### Search over biaxial strain in the (0001) plane for a given in-plane stress of Ga2In3Sb5 (R3m)

This part of the data set records a search for the biaxial strain in the (0001) plane that brings the in-plane stress of Ga2In3Sb5 (R3m) to 0.669 GPa, to within 0.100 GPa, using calculations with MACE-MPA-0 in MACE 0.3.16. Calculations in this data set can be run only at -1.5, -0.75, +0.75 and +1.5 %, and no intermediate settings are available.

A first calculation at +1.5 % returns 1.300 GPa. The result up to here was too high. Given that more stretching needs more tensile stress, the appropriate next setting was +0.75 %, and it gave 0.670 GPa. This meets the target of 0.669 GPa within the tolerance, and the search stopped after two runs in total.